Selecting one of the single layers by its electron affinity

Calculations with revPBE+D3(BJ) in VASP were made one candidate at a time to find which of 11 single layers had an electron affinity of 2.204 eV, with a tolerance of 0.100 eV. Values of the mean nearest-neighbour distance, known for each candidate from earlier work, are given in the table below.

| candidate | mean nearest-neighbour distance (Å) |
|---|---|
| Si2CO2 | 1.72 |
| AlB2N3 | 1.52 |
| BN | 1.45 |
| Al2BN3 | 1.58 |
| PbI2 | 3.24 |
| AlN | 1.80 |
| GaSe | 2.46 |
| Sb2PICl2 | 2.66 |
| BiSbTeSe2 | 2.89 |
| Sb2TeSe2 | 2.86 |
| Bi2PICl2 | 2.74 |

In choosing among the candidates, use was made of earlier results for single layers: those with a larger mean nearest-neighbour distance had mostly shown a larger electron affinity.

1. The first crystal calculated was Bi2PICl2. Its electron affinity came out at 3.755 eV.
2. As the value was above the target, AlN was calculated next, having a smaller mean nearest-neighbour distance, 1.80 Å. It gave 2.249 eV.

With this, the crystal in question had been found, and the search concluded.